Using LDA in VASP, runs at several settings of strain along [001] under uniaxial stress are made until the mean nearest-neighbour distance of Nb2O5 (C2/m) lies within 0.0007 Å of 1.8711 Å. At settings other than -1.2, 0, +1.2 and +2.4 %, no runs are possible.

To begin, 0 % is tried, giving 1.8789 Å. Too high so far. A second run at −1.2 %, needed to see the direction, gives 1.8844 Å.

A straight line through the last two runs reaches the target at about +1.7 %. The nearest available setting is +1.2 %, which gives 1.8746 Å. The straight line through the last two points meets the target near +2.1 %. Next, then, is +2.4 %, with 1.8710 Å. That result is close enough to the target of 1.8711 Å, and the search stops after four runs.

Each run mentioned above appears in the following table, in the order it was made.

| strain (%) | mean nearest-neighbour distance (Å) |
|---|---|
| 0 | 1.8789 |
| −1.2 | 1.8844 |
| 1.2 | 1.8746 |
| 2.4 | 1.8710 |